Determination of the pressure at which GaAlN2 (R-3m) attains a target lattice parameter a

For GaAlN2 (R-3m), the pressure giving a lattice parameter a of 2.9319 Å, with a tolerance of 0.0020 Å, was searched for. The calculations were carried out at the PBE level using CP2K. The accessible settings are restricted to 0, 3, 6 and 12 GPa, and no runs are possible at any other value.

At 12 GPa, a value of 2.9092 Å was obtained in the first run. So far the result is too low. It is known that pressure usually shortens the lattice parameters. Accordingly, 6 GPa is chosen as the next setting, and 2.9313 Å is obtained. The tolerance is met, and the search is concluded with two runs in total.